### Control of the lattice parameter c of AlGa2In2P5 (R3m) through the pressure

I searched for the pressure at which the calculated lattice parameter c of AlGa2In2P5 (R3m) equals 48.58 Å within 0.01 Å. All runs used SCAN in VASP. I could run the calculations only at the following settings: 0, 0.5, 1 and 1.5 GPa.

The first run, at 0 GPa, gave 48.87 Å. The last result was too high, and because pressure usually shortens the lattice parameters, the following run used 0.5 GPa. It returned 48.77 Å.

From a straight line through the previous two runs, I estimated about 1.45 GPa. The nearest setting available was 1.5 GPa, where the value came out as 48.58 Å. The target is met at 1.5 GPa, with 48.58 Å.